Goal: find the biaxial strain in the (0001) plane at which NbCrSiC (R3m) has a Fermi velocity of 2.507 ×10⁵ m/s, within 0.007 ×10⁵ m/s. We use PBEsol calculations in GPAW. Values are available at -2, -1, 0, +1 and +2 %. Other settings have no entries.

At −1 %, the first run gives 2.651 ×10⁵ m/s. Too high. A single run gives no direction, so we try +1 %. The result is 2.578 ×10⁵ m/s. Drawing a straight line through the last two results puts the target near +2.9 %. The closest setting we can use is +2 %. The result is 2.511 ×10⁵ m/s. This matches the target of 2.507 ×10⁵ m/s within the tolerance. The search stops after three runs.